**Setting strain along the line at right angles to a shortest lattice vector under uniaxial stress to reach a chosen mean nearest-neighbour distance in C (single layer)**

This brief records a search for the strain along the line at right angles to a shortest lattice vector under uniaxial stress that brings the mean nearest-neighbour distance of C (single layer) to 1.4164 Å, to within 0.0006 Å, using MACE-MPA-0 as implemented in MACE. The runs were restricted to -1, -0.5, 0, +0.5 and +1 %, and no other settings can be evaluated.

The run at -1 % returns 1.4027 Å. At this stage the result is too low. It is known that stretching a crystal usually moves its atoms apart. The search therefore moves to -0.5 %, where the value is 1.4089 Å. On a linear estimate from the last two runs, about +0.10 % is required. The run at 0 %, closest to this, gives 1.4152 Å. Because the previous step fell short, the search proceeds further, to +1 %. The value obtained is 1.4180 Å. A straight line through the last two runs reaches the target at about +0.43 %. The nearest available setting, +0.5 %, gives 1.4166 Å. The value is sufficiently close to the target of 1.4164 Å, and the search is complete after five runs.